At which share of Sb replaced by As does the shear modulus of Al5Ga3Sb8 (Cm) reach 29.5 GPa? We allow a tolerance of 0.4 GPa and find the answer with PET-OMat-S+D3(BJ) calculations in UPET. Only the following settings are open to us for calculations: 0, 12.5, 62.5 and 75 %. Any answer must come from one of these.

To start, we run the calculation at 0 %. It gives 28.7 GPa.

With 12.5 %, the next run gives 29.7 GPa. We chose this setting because the first run, made at one end of the range, gave a value that was too low, which leaves only the settings on one side.

This is within the tolerance, so we stop. In total the search needed two runs.